### Finding the pressure that gives HfTi3Si2Ge2 (Pm) the wanted lattice parameter c

The question is simple to state: what pressure gives HfTi3Si2Ge2 (Pm) a lattice parameter c of 6.7393 Å, to within 0.0050 Å? Calculations with MACE-MPA-0 in MACE 0.3.16 provide the answer. I can only run the calculation at the following settings: 0, 1.5, 3, 4.5 and 6 GPa.

The first run, at 6 GPa, gives 6.6438 Å. My result is too low at this point. Since pressure usually shortens the lattice parameters, the next setting should be 4.5 GPa. It gives 6.6655 Å. A straight line through the last two runs reaches the target at about −0.6 GPa. The nearest setting available is 0 GPa, which gives 6.7416 Å. That is close enough to the target of 6.7393 Å, and I stop after three runs.